Out of 14 point defects in crystals that contain nitrogen, we want the one with a defect formation energy of -1.789 eV, within 0.400 eV. Candidates are calculated in turn with PET-OMat-S, using UPET. Here is the outward shift of the neighbours of each candidate, as found in earlier calculations.

```
candidate   crystal structure                                           defect  mean outward shift of neighbours (Å)
HfSi2N4                    Pm        N vacancy (site 2 of 8), cell of 27 atoms                                 -0.03
Al2GaInN4               P-42m              In-on-Al antisite, cell of 32 atoms                                  0.22
Al5GaN6                    R3       Al vacancy (site 1 of 3), cell of 47 atoms                                  0.18
HfTi3N4                P4/mmm                     Hf vacancy, cell of 31 atoms                                  0.04
Hf2Ti2C3N                 R3m                C-on-N antisite, cell of 32 atoms                                 -0.01
V6WN7                     R-3        N vacancy (next to 6 V), cell of 27 atoms                                 -0.09
Zr8C3N5                    Cm  C-on-N antisite (site 5 of 5), cell of 32 atoms                                 -0.01
CrMoN2                   Pmm2                     Cr vacancy, cell of 31 atoms                                  0.06
B2PN                     P3m1                N-on-P antisite, cell of 36 atoms                                 -0.22
Sc2Al2InN5               R-3m                     Al vacancy, cell of 39 atoms                                  0.12
Sc3AlN4                  R-3m       N vacancy (next to 6 Sc), cell of 31 atoms                                  0.05
In3SbPN                  P3m1                      N vacancy, cell of 23 atoms                                 -0.14
Al3Ga2InN6               P3m1       Al vacancy (site 3 of 3), cell of 35 atoms                                  0.31
Hf2TiCN2                 P3m1        N vacancy (site 4 of 4), cell of 35 atoms                                  0.04
```

For point defects in crystals that contain nitrogen, earlier results point to a pattern: when the outward shift of the neighbours is larger, the defect formation energy is mostly higher as well. We choose candidates with that in mind.

The first candidate is the N vacancy in Sc3AlN4, and its defect formation energy comes out as 3.895 eV. Too high, which points to a smaller outward shift of the neighbours. The N-on-P antisite in B2PN, at -0.22 Å, gives -1.757 eV. The search stops with this crystal, since it is the one we were looking for.